### Finding a crystal with the required elastic constant C12 among crystals that contain magnesium

Problem: which of the 13 crystals that contain magnesium has an elastic constant C12 of 189.29 GPa, to within 5.00 GPa? The elastic constant C12 is calculated with MACE-MPA-0+D3(BJ) in MACE 0.3.16, one candidate at a time. From earlier calculations, the formation energies of the candidates are as follows.

| candidate | formation energy (eV/atom) |
|---|---|
| MgCd4Te2Se3 (R3m) | −0.587 |
| MgSc2SiO6 (P-6m2) | −3.144 |
| MgZnSi2O6 (R3) | −2.675 |
| MgZnCd2Se4 (P3m1) | −0.756 |
| Mg3Zn4CdO8 (P3m1) | −1.988 |
| MgScGaO4 (R3m) | −2.910 |
| MgHgS2 (P3m1) | −0.850 |
| MgZnCd2Te4 (P3m1) | −0.462 |
| MgZn4S5 (R3m) | −0.988 |
| MgZnCdO3 (P3m1) | −1.818 |
| Li2Mg2CO (R3m) | −0.808 |
| MgTiO3 (cubic perovskite) | −2.696 |
| Mg4TiSiO8 (F-43m) | −3.041 |

In earlier results for crystals that contain magnesium, the formation energy and elastic constant C12 mostly move in opposite directions, a higher formation energy going with a lower elastic constant C12. This shapes the choice.

The calculation for MgZnCd2Te4, taken first, gives 36.40 GPa. Too low. We therefore take Mg4TiSiO8, whose formation energy is lower (−3.041 eV/atom), and obtain 111.29 GPa. The result is too low, so a crystal with a lower formation energy comes next: MgSc2SiO6, with a formation energy of −3.144 eV/atom. It gives 189.01 GPa. The result agrees with the target of 189.29 GPa within the tolerance, so this is the crystal sought.